The aim was to find the biaxial strain in the (001) plane at which the mean nearest-neighbour distance of Ga4InAs5 (Imm2) reached 2.496 Å, within 0.001 Å. Calculations with PBE in VASP were used to answer this. Only the settings -1, 0, +1 and +2 % were available for the runs.

Starting at +1 %, the calculated value was 2.514 Å.

Because stretching a crystal usually moves its atoms apart, a result that was too high indicated which side to search next. The workflow ran 0 % and obtained 2.505 Å.

A straight line through the last two runs reached the target at about −1.0 %. The nearest setting available was −1 %, which gave 2.496 Å.

This was within the tolerance of the target, and the search ended after three runs.